Goal for Ta3Ge (Pm-3n): find the share of Ge replaced by Ga at which its density reaches 14.523 g/cm³, within 0.010 g/cm³. We calculate this with PBE in VASP. The available settings are limited to 0, 25, 50, 75 and 100 %, and the answer must be sought among these.

Run 1 at 0 % gives 14.731 g/cm³. Since the first run already used an extreme setting and its value was too high, the search can only move one way. 25 % is next and gives 14.672 g/cm³. That moved toward the target but fell short, so a run further on at 50 % gives 14.619 g/cm³. From a straight line through the two latest results, the target should be near 95 %. At 100 %, the closest option, the result is 14.526 g/cm³. That is within the tolerance, so the search stops here after four runs.

For the record, every run described so far is listed below in the order it was done.

| share replaced (%) | density (g/cm³) |
|---|---|
| 0 | 14.731 |
| 25 | 14.672 |
| 50 | 14.619 |
| 100 | 14.526 |